Calculations with r2SCAN in VASP are used to find the pressure that gives W (bcc) a density of 19.292 g/cm³, with a tolerance of 0.030 g/cm³. Runs are available at 0, 3, 6 and 9 GPa and at no intermediate or further settings.

At 0 GPa, the first calculation gives 19.124 g/cm³. So far the result is too low. From physics, pressure raises the density. Accordingly, 3 GPa was run next, and it gave 19.302 g/cm³. This meets the target within the tolerance. The search stops here, with two runs made in total. By interpolation between the runs, the value 19.292 g/cm³ corresponds to about 2.83 GPa.